## Mean nearest-neighbour distance of ZrTiPb2O6 (I4/m) as a function of biaxial strain in the (001) plane

The question addressed is at which biaxial strain in the (001) plane the mean nearest-neighbour distance of ZrTiPb2O6 (I4/m) comes to 2.0980 Å, within 0.0010 Å. It is answered with PBEsol calculations in VASP. Runs are possible only at the following settings: -1.5, 0, +1.5 and +3 %.

A first run is made at 0 % and gives 2.1106 Å. The value obtained so far is too high. Since stretching a crystal usually moves its atoms apart, -1.5 % was run next, and 2.0974 Å was obtained. The tolerance is met, and the search is concluded after two runs. An interpolation between the runs gives about -1.43 % for exactly 2.0980 Å.